# Finding the biaxial strain in the (001) plane that gives LuNi2Si2 (I4/mmm) a wanted mean nearest-neighbour distance

We want the mean nearest-neighbour distance of LuNi2Si2 (I4/mmm) to be 2.3994 Å, within 0.0020 Å, and vary the biaxial strain in the (001) plane to get there. The calculations use PET-MAD-S 1.6 in UPET. The available settings are -3, -2, -1 and 0 %. Runs at other values are not possible.

Run 1 is at -1 %. It gives 2.4024 Å. Current value: too high. Because stretching a crystal usually moves its atoms apart, the search moves toward -2 %. Result: 2.3942 Å. The search ends without a match. The target 2.3994 Å lies between the results for -2 % and -1 %, which are neighbouring settings, but neither result is within the tolerance. The closer one is -1 %, with 2.4024 Å. A straight line between the two results reaches the target at about -1.4 %.